The task is to find the share of In replaced by Al at which GaIn4As5 (Cm) has a volume per atom of 25.48 Å³, within 0.20 Å³. Calculations with PBEsol in VASP provide the answer. Only the settings 0, 37.5, 62.5, 75 and 100 % are available for runs.

You start at 100 % and obtain 22.88 Å³. The first value is too low, and the setting behind it already lies at the edge of the range. The remaining candidates all lie on one side, and 75 % comes next. It yields 23.84 Å³. A linear estimate from the last two runs points to about 32 %. You take the closest setting, 37.5 %, and get 25.39 Å³. This lies within the tolerance, so the search stops.

The table below lists every run described above, in the order in which they were made.

```
share replaced (%),volume per atom (Å³)
100,22.88
75,23.84
37.5,25.39
```